The task is to find the share of Sc replaced by Al at which YSc4N5 (I4/m) has a volume per atom of 11.2 Å³, within 0.1 Å³. The calculations are carried out with SevenNet-0 in SevenNet. The runs are restricted to 0, 25, 50, 75 and 100 %, and no other settings can be used.

A first run at 75 % yields 10.8 Å³. The result is below the target. To find which way to go, we make a second run at 50 %, which gives 11.2 Å³. The target of 11.2 Å³ is met within the tolerance, and the search ends here.